We look for the strain along [001] under uniaxial stress that gives BN (zinc blende) a band gap of 4.221 eV, within 0.020 eV, using PBEsol+D3 calculations in SIESTA. The available runs cover 0, +1.2, +2.4 and +3.6 % and nothing in between.

At 0 %, the first calculation yields 4.372 eV. The search began at one boundary of the settings, where the value proved too high. Moving to the only side left, it tries +1.2 % and finds 4.233 eV. This lies close enough to the target to end the search.